## Target mean nearest-neighbour distance for KLaSn2O6 (I-42m): a scan over biaxial strain in the (001) plane

The aim is to find the biaxial strain in the (001) plane at which the mean nearest-neighbour distance of KLaSn2O6 (I-42m) reaches 2.193 Å, within 0.001 Å. Calculations with MACE-MPA-0 in MACE answer this. Runs were possible only at the settings -2, -1, 0, +1 and +2 %.

The first run, at −1 %, gives 2.179 Å.

The value obtained so far is too low. Since stretching a crystal usually moves its atoms apart, the search moves to 0 %. This run gives 2.187 Å.

A straight line through the last two runs reaches the target at about +0.8 %. The nearest available setting is +1 %. It gives 2.189 Å.

The last two runs suggest, on a straight line, a setting of about +3.0 %. The closest available choice is +2 %, which gives 2.193 Å.

This is close enough to the target value of 2.193 Å. The search therefore ends.